The question is which of 8 silicon interstitials in crystals that contain carbon reaches a defect formation energy of 9.1 eV, to within 0.1 eV. Each candidate is calculated in turn using PBEsol in GPAW 26.7.0. Values of maximum shift of a host atom from earlier calculations are collected for all candidates in the following table.

| candidate | crystal structure | defect | max. shift of a host atom (Å) |
|---|---|---|---|
| SiC | P6_3mc | Si interstitial, cell of 33 atoms | 0.20 |
| MoSi4C5 | P3m1 | Si interstitial, cell of 41 atoms | 0.38 |
| Si3Ge2C | P3m1 | Si interstitial, cell of 25 atoms | 1.50 |
| Si5Ge2SnC4 | Cm | Si interstitial, cell of 25 atoms | 1.08 |
| Al8Si3C3 | Cm | Si interstitial, cell of 29 atoms | 2.10 |
| WSiC2 | P6_3mc | Si interstitial, cell of 33 atoms | 0.19 |
| HfSiC2 | R3m | Si interstitial, cell of 29 atoms | 0.23 |
| Si3GeC2 | P3m1 | Si interstitial, cell of 25 atoms | 2.29 |

The choice was guided by earlier results for silicon interstitials in crystals that contain carbon, among which those with a larger maximum shift of a host atom mostly have a lower defect formation energy. The first calculation, for the Si interstitial in Si5Ge2SnC4, gives 3.2 eV. This is too low, so a crystal with a smaller maximum shift of a host atom is next: the Si interstitial in SiC, whose maximum shift of a host atom is 0.20 Å. It gives 9.1 eV. The result matches the target of 9.1 eV within the tolerance, so this crystal is the one sought.